Let's find which biaxial strain in its plane brings the ionisation energy of MoS2 (single layer) to 6.103 eV, within 0.007 eV. The calculations use r2SCAN in VASP. We can only run the calculation at a fixed set of settings, namely -1.2, 0, +1.2 and +2.4 %.

The first run, at 0 %, gives 6.088 eV. We're below the target, and from one run we can't see which way to go. The next run, at +1.2 %, gives 6.002 eV. That moved us the wrong way, so we try −1.2 %, on the other side, and get 6.106 eV. This result is within the tolerance, which ends the search.

For reference, here is every run in the order it was made.

<table>
<tr><th>strain (%)</th><th>ionisation energy (eV)</th></tr>
<tr><td>0</td><td>6.088</td></tr>
<tr><td>1.2</td><td>6.002</td></tr>
<tr><td>−1.2</td><td>6.106</td></tr>
</table>